# Finding the biaxial strain in the (001) plane that gives Mg3CuO4 (Pm-3m) a target strain normal to the plane

The task is to find the biaxial strain in the (001) plane that gives Mg3CuO4 (Pm-3m) a strain normal to the plane of 0.4 %, to within 0.1 %. The runs use r2SCAN in VASP. Calculations are available only at the following settings: -1, -0.5, +0.5 and +1 %.

The first run, at +0.5 %, gives −0.4 %. So far the result is too low. It is known that a crystal that is stretched in a plane usually gets thinner across it. The search therefore continues with −1 % and obtains 0.8 %. Drawing a straight line through the last two results puts the target near −0.50 %. At the nearest setting, −0.5 %, the result is 0.4 %. With this value inside the tolerance, no further runs are needed.